The task is to find, among 9 crystals that contain tin, a crystal whose band gap lies within 0.1 eV of 0.8 eV. Candidates are calculated one after the other with LDA in CP2K. The calculations start from structures that had been relaxed beforehand with HSE06.

The mean atomic mass of each candidate is already known and is listed below.

| candidate | structure | mean atomic mass (u) |
|---|---|---|
| GeSn4Te5 | I4 | 119 |
| GeSnC2 | P-4m2 | 54 |
| SnO2 | Pbcn | 50 |
| SiGe2SnC4 | I2_12_12_1 | 43 |
| SnPb6Te7 | R-3m | 161 |
| SiGe4Sn3C8 | Fmm2 | 48 |
| Cd2SiSnP4 | I-4 | 62 |
| Si3Ge4SnC8 | Fmm2 | 37 |
| SnPb3O6 | R-3 | 84 |

Since earlier results for crystals that contain tin show that those with a higher mean atomic mass mostly have a smaller band gap, the mean atomic mass of each candidate offered a guide to where its band gap would lie.

1. For the first candidate, GeSnC2, the calculated band gap is 1.3 eV.
2. This is too high, so a crystal with a higher mean atomic mass is next: GeSn4Te5, whose mean atomic mass is 119 u. It gives 0.5 eV.
3. According to a straight line through the last two results, a mean atomic mass of about 95 u should meet the target. The closest of the remaining crystals is SnPb3O6, with 84 u, which gives 0.8 eV.

The crystal therefore meets the condition, and no further candidates need to be checked.